**Searching among crystals that contain silicon for a wanted density**

My aim was to find a crystal among 13 crystals that contain silicon with a density of 7.8 g/cm³, allowing a deviation of 0.3 g/cm³. Each candidate was calculated separately with PBEsol in the unnamed plane-wave code.

The table below lists the mean atomic mass of each candidate, which was already known.

| candidate | structure | mean atomic mass (u) |
|---|---|---|
| NbSiC2 | P-4m2 | 36.25 |
| FeNi3Si8 | Cmmm | 38.05 |
| HfTiSi2 | Pmmm | 70.63 |
| PdIr3Si4 | Pm | 99.43 |
| Zr3Si3P8 | P-6 | 43.27 |
| ZrTiSi | Cmcm | 55.73 |
| SiGe | Pmma | 50.36 |
| Ta2SiGe | Pmm2 | 115.65 |
| SiGe5P8 | Pm | 45.64 |
| TaNbSi4 | P4/mmm | 64.37 |
| CoIr2Si6 | Immm | 67.99 |
| HfTi7Si8 | Pm | 46.14 |
| Si3Ge2C | Cm | 40.25 |

I chose the next candidate based on earlier results for crystals that contain silicon, where a higher mean atomic mass usually comes with a higher density.

For SiGe5P8, the first candidate, I got a density of 3.4 g/cm³. This was too low, so I chose a crystal with a higher mean atomic mass next: HfTiSi2, whose mean atomic mass is 70.63 u. It gave 7.5 g/cm³. This crystal matches the target of 7.8 g/cm³ within the tolerance, which ended my search.